Controlling the uniaxial stress of MnS (Cmc2_1) with the strain along [100] under uniaxial stress: a worked exercise

We want the strain along [100] under uniaxial stress at which MnS (Cmc2_1) has a uniaxial stress of -0.39 GPa. A deviation of up to 0.07 GPa is acceptable. The calculations use PBEsol in GPAW. Runs are possible only at the settings -1.5, -0.75, +0.75 and +1.5 %.

At -1.5 %, the calculation gives -0.72 GPa. The value so far is too low. We know that more stretching needs more tensile stress. This tells us which side to search. The next setting is +0.75 %, and it gives 0.43 GPa. A straight line through the last two runs reaches the target at about -0.85 %. The nearest available setting is -0.75 %. It gives -0.43 GPa. This is within the tolerance. The search ends here.

The table below lists all runs described above. They appear in the order in which they were made.

| strain (%) | uniaxial stress (GPa) |
|---|---|
| -1.5 | -0.72 |
| 0.75 | 0.43 |
| -0.75 | -0.43 |